### Determination of the pressure at which Sr6TeCN2 (P4/mmm) attains a target volume per atom

The pressure at which the volume per atom of Sr6TeCN2 (P4/mmm) reaches 24.52 Å³, within 0.10 Å³, was sought by calculations at the PBEsol level with GPAW. The accessible settings are restricted to 0, 1.5, 3 and 6 GPa, and no runs are possible at any other value.

Initially, 0 GPa was used, and 25.32 Å³ was obtained.
So far the result is too high. It is known that pressure lowers the volume per atom. Accordingly, 3 GPa is chosen as the next setting, and 23.95 Å³ is obtained.
A linear estimate from the two most recent runs gives about 1.8 GPa. Since 1.5 GPa is the nearest available setting, it was used. The result was 24.58 Å³.
The search was concluded at 1.5 GPa, where 24.58 Å³ meets the target of 24.52 Å³. Altogether, three runs were needed.